# Matching a wanted elastic constant C44 within crystals of space group I-4m2 that contain sulfur

This section looks for an elastic constant C44 of 28.2 GPa, within 1.0 GPa, among 11 crystals of space group I-4m2 that contain sulfur. We compute the elastic constant C44 of each candidate separately, with r2SCAN in the unnamed code. The following table lists the mean nearest-neighbour distance of the candidates. All values come from earlier calculations.

```
candidate,mean nearest-neighbour distance (Å)
Hg5Se2S3,2.60
CdHg4S5,2.56
MgCd2Se2S,2.56
Ga2CuPS2,2.31
ZnCd2Se2S,2.51
Cd2HgSe2S,2.61
LiIn2BiS2,2.56
Cd5Se2S3,2.58
Zn5Se2S3,2.37
BeCd2Se2S,2.42
ZnHg4S5,2.50
```

For crystals of space group I-4m2 that contain sulfur, a larger mean nearest-neighbour distance mostly goes with a lower elastic constant C44. The search uses this trend to pick candidates.

The first candidate is Cd5Se2S3. Its elastic constant C44 comes out at 24.1 GPa. Since the result is too low, CdHg4S5 comes next. Its mean nearest-neighbour distance of 2.56 Å is smaller. The calculation gives 22.9 GPa. This result goes the wrong way. By the rule of thumb, CdHg4S5 should have come closer. Clearly the mean nearest-neighbour distance is not the only factor. The search continues. Since the result is too low, ZnCd2Se2S comes next. Its mean nearest-neighbour distance of 2.51 Å is smaller. The calculation gives 27.8 GPa. This is the crystal that was sought.